Which of 8 films with (010) faces has a density of states near the Fermi level of 0.906 states/eV per atom, within 0.020 states/eV per atom? To answer this, we calculated the density of states near the Fermi level of the candidates one at a time, with PBE+D3(BJ) in CP2K. The mean nearest-neighbour distance of each candidate is known from earlier calculations and is listed in the table below.

```
candidate         crystal structure                    film  mean nearest-neighbour distance (Å)
Ba6SiGe3Sb2(010)                  –  8 Å, Sb at the surface                                3.028
Ba2SiGe(010)                      –  8 Å, Si at the surface                                2.959
Al3Ag(010)                     C2/m                   8.9 Å                                2.726
Te(010)                       Pm-3m                  13.7 Å                                3.102
SiGeC(010)                     Imm2                   6.8 Å                                2.006
CuSn4(010)                     Ccce                   6.0 Å                                2.754
Ba6SiGe3Pb2(010)                  –  8 Å, Pb at the surface                                3.036
Ba6SiGe3As2(010)                  –  8 Å, As at the surface                                2.988
```

Among films with (010) faces, a larger mean nearest-neighbour distance has generally gone together with a higher density of states near the Fermi level in earlier results, so the search was steered accordingly.

Our starting point was Al3Ag(010), for which the calculation gave 0.320 states/eV per atom. This is too low, so we turned next to a crystal with a larger mean nearest-neighbour distance, namely Ba6SiGe3Pb2(010), whose mean nearest-neighbour distance is 3.036 Å. It gave 0.920 states/eV per atom. That matches the target of 0.906 states/eV per atom, and the search was complete.